One at a time, 10 crystals that contain cadmium are calculated with PBE0@PBE in GPAW until one shows a band gap of 2.49 eV, within 0.06 eV. Structural relaxation preceded these calculations and was done with PBE. The following table gives the known mean atomic mass of each candidate.

```
candidate           mean atomic mass (u)
Tl2CdSnTe4 (I-42m)                   144
CdSnO3 (C2/m)                         56
Cd4Se3S (Cm)                          90
Zn3CdSe2S2 (P3m1)                     66
Zn3CdTe2Se2 (Cmm2)                    90
Cd2TeSe (P3m1)                       108
MgCdGe2O4 (Pm)                        43
Cd3Se2S (Cmc2_1)                      88
Zn2CdO3 (Cm)                          49
In2CdO4 (spinel)                      58
```

Since earlier results for crystals that contain cadmium show a higher mean atomic mass mostly going with a smaller band gap, the candidates are chosen accordingly. For Zn3CdSe2S2, the first candidate, the result is 2.37 eV. That is too low, so a crystal with a lower mean atomic mass comes next: CdSnO3, whose mean atomic mass is 56 u. It gives 2.53 eV. Since this is within the tolerance of the target value, this crystal is the one that was looked for, found after two runs.